To find the biaxial strain in the (001) plane that brings the minimum direct gap of CaSe (rock salt) to 2.78 eV (tolerance 0.01 eV), we ran a series of PBE calculations in GPAW. Structural relaxation had been carried out beforehand with PBEsol. Only the settings -3, -2, -1 and 0 % are accessible in the present set of runs.

The first run, at -1 %, gives 2.91 eV.

To establish a direction after this too-high value, we calculated at 0 %, obtaining 2.97 eV.

At -3 %, the setting closest to the linear estimate of -3.2 %, the result is 2.78 eV.

The target is thus reached at -3 %, with 2.78 eV, after three runs.